The question is which of 8 crystals of space group P4/mmm has a density of 7.0 g/cm³, within 0.2 g/cm³. The density is calculated with PBEsol in the unnamed plane-wave code, one candidate at a time. Each candidate's mean atomic mass is known beforehand and listed here.

| candidate | mean atomic mass (u) |
|---|---|
| Al3Cu | 36.12 |
| CsPbCl3 | 89.29 |
| NiPt | 126.89 |
| Rb2MnF5 | 40.11 |
| ZnNi | 62.04 |
| CdPbS2 | 95.93 |
| Al3Au | 69.48 |
| Sc3Al | 40.46 |

For crystals of space group P4/mmm, earlier results show a higher density mostly in those with a higher mean atomic mass. The search follows this.

First candidate: CsPbCl3, giving 4.2 g/cm³.

That is too low, so the next candidate has a higher mean atomic mass: CdPbS2, at 95.93 u. It gives 7.0 g/cm³.

The target is met by CdPbS2, with 7.0 g/cm³, after two runs in total.